Using the unnamed code at the r2SCAN level, we calculate the maximum zone-centre phonon frequency without LO shift of 11 crystals that contain silver one at a time until a value of 813.2 cm⁻¹, within 20.0 cm⁻¹, is found.

For each candidate, the mean nearest-neighbour distance is already available from earlier calculations and is reported below.

<table>
<tr><th>candidate</th><th>mean nearest-neighbour distance (Å)</th></tr>
<tr><td>LiAgGe (P6_3/mmc)</td><td>2.692</td></tr>
<tr><td>BaZrAg2Te4 (Cmm2)</td><td>2.838</td></tr>
<tr><td>LaAgO2 (P6_3/mmc)</td><td>2.138</td></tr>
<tr><td>MgScTlAg (F-43m)</td><td>2.990</td></tr>
<tr><td>AlAgS2 (P3m1)</td><td>2.412</td></tr>
<tr><td>AgAuTe4 (P2/c)</td><td>2.711</td></tr>
<tr><td>Cu2AgRh (P4/mmm)</td><td>2.593</td></tr>
<tr><td>Zr3Ag (Cu3Au type)</td><td>3.110</td></tr>
<tr><td>Ag2H6SeSO10 (P1)</td><td>1.348</td></tr>
<tr><td>CuAgSn2 (P-3m1)</td><td>2.690</td></tr>
<tr><td>MgAg2SnTe4 (I-42m)</td><td>2.789</td></tr>
</table>

For crystals that contain silver, earlier data suggest that the maximum zone-centre phonon frequency without LO shift is mostly lower where the mean nearest-neighbour distance is larger, which is used to direct the search.

We begin with Cu2AgRh, for which the maximum zone-centre phonon frequency without LO shift is 238.1 cm⁻¹.

With the value too low, a smaller mean nearest-neighbour distance is sought, and AlAgS2 (2.412 Å) is selected. It returns 444.7 cm⁻¹.

The last two results, joined by a straight line, point to a mean nearest-neighbour distance of about 2.089 Å. Among the candidates left, LaAgO2 is nearest, with 2.138 Å, and gives 621.6 cm⁻¹.

The result is below the target, so Ag2H6SeSO10, with a smaller mean nearest-neighbour distance of 1.348 Å, is calculated next and gives 3490.1 cm⁻¹.

On the basis of the results obtained and the rule guiding the search, the sought crystal is expected to have a mean nearest-neighbour distance between 1.348 Å and 2.138 Å. None of the remaining untested candidates falls within this interval, and the search therefore ends without a match after four runs. The closest result was obtained for LaAgO2, at 621.6 cm⁻¹.